**Searching crystals that contain zinc for a target bulk modulus**

To identify which of 11 crystals that contain zinc has a bulk modulus of 66 GPa within 2 GPa, we calculate the candidates one at a time with PBE in VASP 6.6.1. The following table gives the formation energy of each candidate as obtained in earlier calculations.

```
candidate           formation energy (eV/atom)
BaZnAsF (P4/nmm)                         −1.91
ZnAl2Se4 (spinel)                        −0.80
Ca3ZnO4 (P-6m2)                          −2.46
Zn5HgTe4Se2 (P3m1)                       −0.45
ZnHg2Se3 (C2)                            −0.30
ZnBe3TeSe2S (Cm)                         −0.66
Zn2Be2SeS3 (P3m1)                        −0.81
Li4Zn4AsP3 (P-43m)                       −0.55
ScZnInO4 (R3m)                           −2.18
Zn4TeSe2O (P-42m)                        −0.68
ZnCd2Te3 (Cm)                            −0.45
```

In earlier results for crystals that contain zinc, the bulk modulus is mostly lower where the formation energy is higher. This guides which candidate we examine next.

We start with ZnCd2Te3, whose bulk modulus comes out at 37 GPa. The value falls short of the target, and we choose ZnAl2Se4, whose formation energy is lower at −0.80 eV/atom. It gives 67 GPa. This crystal is the one sought, and the search ends.